Screening crystals of space group R3m that contain oxygen for a target effective electron mass

Question: which of 8 crystals of space group R3m that contain oxygen has an effective electron mass of 0.407 mₑ, within 0.030 mₑ? The effective electron mass is calculated for one candidate at a time with PBE in CP2K 2026.2.

Earlier calculations give the minimum direct gap for every candidate, as listed below.

```
candidate  minimum direct gap (eV)
ScZnInO4                      1.70
BaMgTi2O6                     2.59
KClO3                         5.15
YAlO3                         3.89
KBrO3                         3.84
BaSnO2                        2.36
ZrSnPb2O6                     2.88
KIO3                          2.07
```

Within crystals of space group R3m that contain oxygen, the minimum direct gap and the effective electron mass have tended to rise together: those with a larger minimum direct gap mostly have a larger effective electron mass. This informs the choice.

First up is ScZnInO4, at 0.254 mₑ.

Next, KIO3, picked for its larger minimum direct gap of 2.07 eV because the last value was too low. It returns 0.400 mₑ.

This is the crystal the search was looking for, so it ends here.